Exercise: searching crystals of three elements for a wanted maximum zone-centre phonon frequency without LO shift

Which crystal has a maximum zone-centre phonon frequency without LO shift of 150.18 cm⁻¹, within 20.00 cm⁻¹? There are 13 crystals of three elements to choose from. We calculate the maximum zone-centre phonon frequency without LO shift for one at a time, with PBE in GPAW 26.7.0. Each candidate's mean nearest-neighbour distance is known from earlier calculations and is shown in the table.

| candidate | mean nearest-neighbour distance (Å) |
|---|---|
| BaSnN3 (cubic perovskite) | 2.3237 |
| Ba4TeSe3 (Pm-3m) | 3.3945 |
| Co3IrSi4 (R3) | 2.3514 |
| Al4BiP3 (Amm2) | 2.4355 |
| AgBiS2 (R-3m) | 2.8119 |
| Na2InTl (F-43m) | 3.2633 |
| Ru4SiGe3 (R3) | 2.4440 |
| NbGaC2 (P6_3mc) | 2.0278 |
| In5AsP4 (I-4) | 2.5843 |
| LiIn4Cu (I422) | 2.8504 |
| Mg2ZnN2 (P-3m1) | 2.1378 |
| CaV2As2 (P-3m1) | 2.5881 |
| HfTi2C3 (I4/mmm) | 2.1556 |

To choose, we look at earlier results for crystals of three elements. There, a lower maximum zone-centre phonon frequency without LO shift mostly goes with a larger mean nearest-neighbour distance.

For HfTi2C3, the first candidate, we get 666.76 cm⁻¹. The value exceeds the target. Next is Na2InTl, with a larger mean nearest-neighbour distance, namely 3.2633 Å. The calculation gives 155.17 cm⁻¹. This crystal meets the target of 150.18 cm⁻¹. We stop after two runs.